## Finding the biaxial strain in the plane normal to [001] that gives BaTiO3 (cubic perovskite) a target pressure

The aim is to find the biaxial strain in the plane normal to [001] at which BaTiO3 (cubic perovskite) has a pressure of -6.7 GPa (tolerance 0.3 GPa). Calculations were run with LDA in the unnamed plane-wave code. The available settings are limited to +0.6, +1.2, +1.8, +2.4 and +3 %.

A first calculation at +2.4 % returns -5.5 GPa.

The value so far is too high. Since stretching a crystal lowers the pressure in it, the next run used +3 %, which gave -6.6 GPa. The value is accepted, being within the tolerance, and the search ends.